At which biaxial strain in the (10-10) plane does the mean nearest-neighbour distance of LiMnS2 (R-3m) come to 2.45 Å, to within 0.01 Å? This question is addressed through PBE calculations carried out in GPAW. Runs are possible at -2.25, -1.5, -0.75 and 0 % and at no other settings.

The initial run was made at 0 % and produced 2.50 Å.

Because stretching a crystal usually moves its atoms apart, a value that is too high indicates which side of the range to pursue. The run at −0.75 % was chosen on that basis and yields 2.48 Å.

As the last step did not go far enough, though in the right direction, the next setting was −2.25 %. It produced 2.45 Å.

This lies within the tolerance of the target, and the search is concluded after three runs.